# Tuning the volume per atom of GeSnTeSe (R3m) by biaxial strain in the (0001) plane

The aim was to find the biaxial strain in the (0001) plane at which the volume per atom of GeSnTeSe (R3m) reached 26.6 Å³, within 0.1 Å³. This was done with PBEsol calculations in CP2K. The calculations were restricted to the settings -3, -1.5, 0, +1.5 and +3 %, and no other values were accessible.

A first run was made at +1.5 % and gave 27.7 Å³. Because stretching a crystal usually gives it more volume, and the value obtained so far was too high, the appropriate next setting was 0 %. It gave 27.3 Å³.

Drawing a straight line through the last two results placed the target near -2.6 %. The closest setting available was -3 %, and it gave 26.6 Å³. That value was close enough to 26.6 Å³, and no further runs were made. In total the search took three runs.